For Si2GeN4 (R3m), the transverse strain depends on the strain along [0001] under uniaxial stress. Runs with PBE in the unnamed code are used to find where it equals −0.16 %, within 0.03 %. Runs are possible at -3, -1.5, +1.5 and +3 % and at no other setting.

The search starts at +3 %, where the value is −0.28 %.

At this stage the value is too low. Because a crystal that is stretched in one direction usually shrinks across it, the search moves to +1.5 %. The result is −0.15 %. The tolerance is satisfied. The search therefore ends.